Among 16 crystals that contain tungsten, the aim is one with a mean nearest-neighbour distance of 2.022 Å, within 0.030 Å. Candidates are calculated one after another with PBE in VASP. For every candidate, the mean atomic mass is known in advance:

\begin{tabular}{lrr}
\hline
candidate & structure & mean atomic mass (u) \\
\hline
CoW3Si6Ge2 & C2/m & 77 \\
WGeO4 & I-4m2 & 53 \\
TaWMo2 & Heusler & 139 \\
NbWCO & P3m1 & 76 \\
NiWSi & Amm2 & 90 \\
TiWN & P3m1 & 82 \\
WMoC & P2\_1/c & 97 \\
CoIrW5Mo & Pmm2 & 158 \\
IrWO4 & Pmmm & 73 \\
Nb3W & Fm-3m & 116 \\
W5Si9Ge & Fmm2 & 83 \\
ZrCu6W & Pmm2 & 82 \\
VWO4 & Pc & 50 \\
ZrW2Mo & P2/m & 139 \\
TiWSi2 & P-6m2 & 72 \\
ZrWN2 & Imm2 & 76 \\
\hline
\end{tabular}

For crystals that contain tungsten, earlier results show a larger mean nearest-neighbour distance mostly in those with a higher mean atomic mass. The search follows this. For CoW3Si6Ge2, the first candidate, the result is 2.570 Å. That is too high, so the next candidate has a lower mean atomic mass: VWO4, at 50 u. It gives 2.005 Å. So this crystal is the one that was wanted, and no further candidates need to be checked.